We wish to determine the strain along [001] under uniaxial stress for which Ta5Nb (P2/m) has a density of 15.59 g/cm³, allowing a tolerance of 0.01 g/cm³. Each trial is a calculation with PBEsol, carried out in the unnamed code. Runs may be carried out at -2.4, -1.2, 0, +1.2 and +2.4 %, and at no other settings.

The first run, at 0 %, gives 15.65 g/cm³.

Because stretching a crystal usually lowers its density, a result that is too high tells us on which side of the current setting to look. The next run uses +2.4 % and yields 15.53 g/cm³.

Drawing a straight line through the two most recent points, we expect the target at roughly +1.2 %. The closest setting we can use is +1.2 %. It gives 15.59 g/cm³.

This lies within the tolerance of the target, and the search ends here after three runs.